Screening crystals of two elements for a given maximum zone-centre phonon frequency without LO shift

This section describes how I searched 11 crystals of two elements for a maximum zone-centre phonon frequency without LO shift of 235.54 cm⁻¹ (within 10.00 cm⁻¹), computing the maximum zone-centre phonon frequency without LO shift for each candidate in turn with SevenNet-0 in SevenNet.

From earlier calculations, I have the following values of volume per atom for the candidates.

```
candidate	structure	volume per atom (Å³)
Ti2N	CdI2 type	12.39
Ag3W	Cu3Au type	17.61
GaSb	zinc blende	30.04
Au2Pb	cubic Laves	22.28
MgRh	CsCl type	15.31
ZrTi2	P6/mmm	19.43
TaN	zinc blende	13.50
IrSi	P2_13	13.70
NiRu5	P-6m2	13.31
TiO2	Pbca	11.06
Si3Sn	R3m	23.45
```

Among crystals of two elements, a larger volume per atom has mostly gone with a lower maximum zone-centre phonon frequency without LO shift in earlier results, and I chose candidates accordingly.

The maximum zone-centre phonon frequency without LO shift of TiO2, the first candidate, is 799.49 cm⁻¹. The value is above the target. Moving to a larger volume per atom, I calculated GaSb, whose volume per atom is 30.04 Å³, and found 181.53 cm⁻¹. Since the result falls short of the target, the next candidate has a smaller volume per atom. I took Au2Pb (22.28 Å³) and obtained 147.68 cm⁻¹. Against the rule of thumb, Au2Pb moved the result away from the target. The volume per atom evidently does not determine the outcome alone, and the search continued. Since the result falls short of the target, the next candidate has a smaller volume per atom. I took ZrTi2 (19.43 Å³) and obtained 135.44 cm⁻¹. Contrary to expectation, ZrTi2 ends up further from the target, a reminder that the volume per atom is not all that counts. I continued from this point. Since the result falls short of the target, the next candidate has a smaller volume per atom. I took MgRh (15.31 Å³) and obtained 228.77 cm⁻¹. With this result, the crystal meets the target value 235.54 cm⁻¹, and no further candidates were needed.